Selecting crystals of space group R3m by their shear modulus

Among 11 crystals of space group R3m, we searched for one with a shear modulus of 18.4 GPa to within 4.0 GPa. Each candidate was calculated in turn with MACE-MPA-0 as implemented in MACE 0.3.16.

For each candidate, the volume per atom has been calculated previously. The values are collected below.

\begin{tabular}{lr}
\hline
candidate & volume per atom (Å³) \\
\hline
ZnS & 20.23 \\
Al2Ga3Bi2As3 & 27.60 \\
Mg2Zn2Te3Se & 30.65 \\
V2MnCoP2 & 13.23 \\
Zr2Hf2C3N & 12.62 \\
Ga2CdO4 & 12.50 \\
YTaW3Mo & 18.58 \\
GeSn2C & 22.23 \\
RbLiTaNbO6 & 13.49 \\
HfV4CN4 & 9.41 \\
Zr2MnCoSe2 & 17.15 \\
\hline
\end{tabular}

The search is guided by a trend seen in earlier results for crystals of space group R3m. In these, a larger volume per atom is mostly accompanied by a lower shear modulus.

1. We started with GeSn2C, which gave 25.0 GPa.
2. With the result above the target, we turned to Al2Ga3Bi2As3, whose volume per atom of 27.60 Å³ is larger. It yielded 19.8 GPa.

It is therefore the crystal that was looked for. The search required two runs.